Among 13 crystals of three elements, we look for a maximum instantaneous d-shell moment of 1.89 μB, within 0.03 μB. Calculations with PBEsol+DMFT in w2dynamics 1.1.5 on the bands of Quantum ESPRESSO 7.5 handle one candidate at a time. These calculations start from structures relaxed with r2SCAN. The DMFT results are for the paramagnetic state at 600 K. Previous work has computed the maximum lasting d-shell moment for each candidate. The table collects these values.

```
candidate            max. lasting moment of a d shell (μB)
Ti3VO8 (C222)                                          0.9
TaVNi4 (Pmmn)                                          0.3
TiAl3Ni2 (P-3m1)                                       0.2
MnNi6Sn (Fm-3m)                                        3.7
Ti2AlW (P4_2/mmc)                                      0.3
NbVC2 (R-3m)                                           0.2
NiCuO2 (P-4m2)                                         1.8
Ta2W4Mo (R-3m)                                         0.1
TiTa2W (Heusler)                                       0.3
Ba2NbO4 (I4/mmm)                                       0.4
ZrTi2N3 (I4/mmm)                                       0.1
NiSiGe (P4/nmm)                                        0.0
Ta2Al3Rh (P6_3/mmc)                                    0.1
```

In earlier results for crystals of three elements, those with a larger maximum lasting d-shell moment mostly had a larger maximum instantaneous d-shell moment. This rule shapes which candidate comes next. Starting with Ta2Al3Rh, we get 1.16 μB. This is below the target. A candidate with a larger maximum lasting d-shell moment should help, and Ti3VO8 has one, at 0.9 μB. Its result is 1.53 μB. Drawing a straight line through the last two results suggests a maximum lasting d-shell moment of about 1.7 μB. Next is NiCuO2, which comes nearest with 1.8 μB. It returns 1.86 μB. That result is close enough to the target of 1.89 μB. The search ends with this crystal.